Target: an in-plane stress of −5.6 GPa for Si3Ge (P-4m2), within 0.6 GPa. Setting: biaxial strain in the (100) plane. Method: PBE in GPAW 26.7.0. Calculations are available only at -3, -1.5, +1.5 and +3 %.

Run one uses −1.5 % and gives −2.9 GPa.
Because more stretching needs more tensile stress, a result that is too high points to −3 %. That setting gives −6.0 GPa.
The target is reached within the tolerance. In total, two runs were made.
An interpolation between the runs places exactly −5.6 GPa at about −2.81 %.